### On the band gap of crystals that contain sodium and the search for a target value

The aim is to find, among 11 crystals that contain sodium, a crystal whose band gap equals 0.8 eV to within 0.2 eV. Candidates are evaluated successively by MS2 calculations with GPAW. All calculations were performed on structures previously relaxed at the r2SCAN level.

The candidates and their known mean atomic mass are listed as follows.

| candidate | structure | mean atomic mass (u) |
|---|---|---|
| Na2SrGeS4 | I-42m | 42 |
| Na3Sb | P6_3/mmc | 48 |
| NaHfNbPbO6 | F-43m | 60 |
| NaLaTi2O6 | P4/mmm | 35 |
| NaGaSe2 | R-3m | 63 |
| Na3ScBr4F2 | I4/mmm | 47 |
| Cs2K3NaTeO2 | P-4m2 | 63 |
| NaCl | rock salt | 29 |
| NaLiMg2F6 | Amm2 | 19 |
| NaLaZr2O6 | Amm2 | 44 |
| NaSrHfNbO6 | F-43m | 48 |

Earlier results for crystals that contain sodium show that those with a higher mean atomic mass mostly have a smaller band gap. This tendency guides the choice of candidates.

The search starts with NaLaZr2O6, which gives 3.7 eV.

The value lies above the target. The next candidate, NaGaSe2, has a higher mean atomic mass of 63 u and gives 0.8 eV.

With this result, the desired crystal has been found after two runs in total.